Target: a density of 6.88 g/cm³, within 0.30 g/cm³. Candidates: 8 crystals of space group I4/m that contain nitrogen. Each is calculated in turn with SevenNet-l3i5 in SevenNet.

The mean atomic mass is available for all candidates. The table shows it.

| candidate | mean atomic mass (u) |
|---|---|
| Ti4CrN5 | 31 |
| Hf4CrN5 | 84 |
| VW4N5 | 86 |
| Ta4N5 | 88 |
| Zr4CrN5 | 49 |
| V4CrN5 | 33 |
| Nb4VN5 | 49 |
| ScHf4N5 | 83 |

The choice of candidates relies on earlier results for crystals of space group I4/m that contain nitrogen. There, the density mostly rises with the mean atomic mass. Those with a higher mean atomic mass mostly have a higher density. The first candidate is Ta4N5. Its density comes out as 12.89 g/cm³. Since the value is too high, Zr4CrN5 follows. Its mean atomic mass of 49 u is lower. The calculation gives 6.90 g/cm³. This crystal matches the target of 6.88 g/cm³. The search is complete after two runs.